The volume per atom of LaAlO3 (cubic perovskite) depends on the biaxial strain in the (001) plane. Using PBEsol in VASP 6.6.1, we search for the setting that brings it to 10.789 Å³, within 0.010 Å³. Calculations can be carried out only at the following settings: -0.5, 0, +0.5 and +1 %.

The run at 0 % serves as a starting point and gives 10.726 Å³.

Because the current value is too low and stretching a crystal usually gives it more volume, the setting is moved accordingly. The run at +0.5 % gives 10.795 Å³.

With this value the target of 10.789 Å³ is met within the tolerance, and the search is finished.